Calculations with PET-OMat-S, run in UPET, are used here to find the biaxial strain in the (001) plane that brings the density of LaAlSi (I4_1md) to 4.75 g/cm³ within 0.01 g/cm³. Not every setting is open to calculation. Runs can be carried out at -1, 0, +1 and +2 % only.

Starting at 0 %, the calculation gives 4.68 g/cm³.

The result so far is too low, and physics points the way: stretching a crystal usually lowers its density. Moving accordingly to -1 % gives 4.75 g/cm³. With that, the target of 4.75 g/cm³ is met within the tolerance after two runs.